Of 11 crystals that contain palladium, the aim was to identify one with a volume per atom of 13.691 Å³, to within 0.300 Å³. The volume per atom was obtained with CHGNet 0.3.0 in the chgnet package, candidate by candidate. The following table lists the known mean atomic mass of each candidate.

| candidate | structure | mean atomic mass (u) |
|---|---|---|
| BaPd5 | P6/mmm | 112 |
| MnPd2Ge | Heusler | 85 |
| Co2Cu4PdPt | P4mm | 84 |
| NiPdSiGe | Pmn2_1 | 66 |
| BaSrPdO3 | Imm2 | 63 |
| TiPdGe | P-62m | 76 |
| ScTaPd6 | P4/mmm | 108 |
| LaGa3Pd2 | P6/mmm | 93 |
| Co2PdSi6 | P-3m1 | 44 |
| Pd2Pt2Si3Ge | Pm | 95 |
| Be5Pd | F-43m | 25 |

For crystals that contain palladium, a higher mean atomic mass had mostly coincided with a larger volume per atom in earlier results, so candidates were selected with this in mind.

Starting with NiPdSiGe, the volume per atom was found to be 14.393 Å³.

As the result lay above the target, BaSrPdO3 was taken next for its lower mean atomic mass of 63 u, and it gave 16.990 Å³.

Contrary to the rule of thumb, BaSrPdO3 moved the result away from the target. The mean atomic mass evidently did not decide the outcome on its own, and the search went on. Since the result was too high, the next candidate was chosen with a lower mean atomic mass. This was Be5Pd (25 u), which gave 9.041 Å³.

From the last two results, a straight line suggested a mean atomic mass of about 47 u. Among those left, Co2PdSi6 was nearest at 44 u, and its result was 13.792 Å³.

It was thus the crystal the search had aimed at, and no further candidates were examined.